Calculations with PBE+D3 in SIESTA 5.4.2 were used to find which of 11 crystals of three elements has a band gap of 3.64 eV, within 0.20 eV. We calculated one candidate at a time. Before these calculations, the structures were relaxed with r2SCAN, which is a different method.

Each candidate is listed below with its known mean atomic mass.

| candidate | mean atomic mass (u) |
|---|---|
| MgHg2Te3 (I-4m2) | 134.71 |
| Si3GeO8 (P3) | 23.74 |
| CaCd2P2 (P-3m1) | 65.37 |
| Ga5InN6 (P3m1) | 45.62 |
| In2SeS (Pmn2_1) | 85.17 |
| AlIn3N4 (Pm) | 53.43 |
| K6Si2O7 (P2_1/c) | 26.85 |
| Si2GeP4 (P2_1/m) | 36.10 |
| Si3GeO8 (P312) | 23.74 |
| SrSi6N8 (Imm2) | 24.55 |
| Cu3PSe4 (Pmn2_1) | 67.19 |

For crystals of three elements, earlier results indicate that the band gap is mostly smaller where the mean atomic mass is higher. The choice of candidates follows this trend.

For the first candidate, Si3GeO8 (P312), the band gap came out as 4.68 eV. The last result exceeded the target. We therefore moved to a higher mean atomic mass and calculated Ga5InN6 (45.62 u), obtaining 0.91 eV. A linear estimate from the last two results places the target near a mean atomic mass of 29.78 u. The closest remaining candidate is K6Si2O7 (26.85 u), which gave 3.74 eV. The search ended with K6Si2O7, which gave 3.74 eV and met the target of 3.64 eV.